Exercise: find the pressure for which the density of Sr3Hf2SnO9 (P4/mmm) equals 7.37 g/cm³ to within 0.02 g/cm³. We use PET-OMat-S+D3(BJ), as implemented in UPET 0.3.1. The allowed settings are 0, 2.5, 5 and 7.5 GPa, and no others.

Start with a run at 0 GPa. This gives 7.05 g/cm³.

We have a value that is too low. It is known that pressure raises the density. That points the search toward 5 GPa. With 5 GPa we obtain 7.26 g/cm³.

From the last two points, a straight line predicts the target at roughly 7.6 GPa. We choose 7.5 GPa, which is closest. The result is 7.36 g/cm³.

That completes the search. The answer is 7.5 GPa, with a value of 7.36 g/cm³, after three runs.